The task is to find, among 8 crystals of two elements, a crystal with a minimum direct gap of 4.42 eV, within 0.10 eV. The minimum direct gap is computed for one candidate after another, using vdW-DF-cx in Quantum ESPRESSO. We already know the volume per atom for every candidate from earlier calculations. They are collected in the following table.

| candidate | volume per atom (Å³) |
|---|---|
| GaS (R-3m) | 21.477 |
| ZnS (P6_3mc) | 19.276 |
| WS2 (P6_3/mmc) | 17.733 |
| MoS2 (P6_3/mmc) | 17.557 |
| NaI (rock salt) | 33.794 |
| CdS (P6_3mc) | 24.930 |
| BN (P-6m2) | 8.741 |
| CaO (rock salt) | 13.663 |

We can use a trend found in earlier results for crystals of two elements. In these crystals, the minimum direct gap is mostly smaller where the volume per atom is larger. That guides our choice.

Step 1: calculate CdS. The result is 1.02 eV.

The last result lies below the target. We pick BN, since its volume per atom of 8.741 Å³ is smaller. Its result is 4.37 eV.

This lies within the tolerance. The search therefore stops at this crystal.